**Search among crystals of space group I-4 for a target transverse speed of sound**

Among 11 crystals of space group I-4, one with a transverse speed of sound of 4.405 km/s, within 0.100 km/s, was sought. Each candidate was calculated in turn with PET-MAD-S 1.6+D3(BJ) in UPET 0.3.1.

For all candidates the mean atomic mass was known in advance:

| candidate | mean atomic mass (u) |
|---|---|
| Al5AsN4 | 26.6 |
| Ga4SbAsP2 | 67.2 |
| GaCu2BSe4 | 65.4 |
| AlGa4As5 | 68.0 |
| AlCdAgHgTe4 | 119.8 |
| Mg2SiSnN4 | 31.4 |
| AlGa4Sb5 | 91.5 |
| Ga2CuAgSe4 | 78.3 |
| AlGa4P5 | 46.1 |
| ZnAlBS4 | 33.1 |
| MgZnCd2Te4 | 103.1 |

The choice was guided by earlier results for crystals of space group I-4, in which a higher mean atomic mass mostly went with a lower transverse speed of sound.

1. The first candidate was GaCu2BSe4, with a transverse speed of sound of 2.540 km/s.
2. Since the value fell short of the target, Mg2SiSnN4, with its lower mean atomic mass of 31.4 u, was taken next, giving 4.469 km/s.

This was the crystal that was sought, and the search stopped after two runs.